One candidate at a time, the maximum zone-centre phonon frequency without LO shift of 11 crystals of two elements is calculated with PBE+D3(BJ) in GPAW until one comes to 164.5 cm⁻¹ within 10.0 cm⁻¹.

For each candidate, the mean nearest-neighbour distance from earlier calculations is as follows.

| candidate | structure | mean nearest-neighbour distance (Å) |
|---|---|---|
| PtS2 | CdI2 type | 2.40 |
| InS | R3m | 2.53 |
| Sb2Te3 | R-3m | 3.03 |
| ZrTe2 | CdI2 type | 2.88 |
| SrSi2 | P6/mmm | 2.67 |
| NbSe2 | P6_3/mmc | 2.59 |
| MoS2 | R3m | 2.40 |
| LiAl | Fd-3m | 2.70 |
| CuI | P4/nmm | 2.66 |
| WP2 | I4/mmm | 2.58 |
| HfF4 | P2/c | 2.12 |

Earlier results suggest that, within crystals of two elements, the maximum zone-centre phonon frequency without LO shift is mostly lower where the mean nearest-neighbour distance is larger. This informs the next choice.

First comes PtS2. Its maximum zone-centre phonon frequency without LO shift is 331.8 cm⁻¹.

That is too high. The next candidate has a larger mean nearest-neighbour distance: LiAl (2.70 Å), which gives 387.5 cm⁻¹.

Contrary to the rule of thumb, the result for LiAl moves away from the target, so the mean nearest-neighbour distance is only a rough guide. The search continues. As the value is above the target, Sb2Te3 is chosen next for its larger mean nearest-neighbour distance of 3.03 Å. It yields 167.2 cm⁻¹.

The search ends with this crystal, which meets the target after three runs.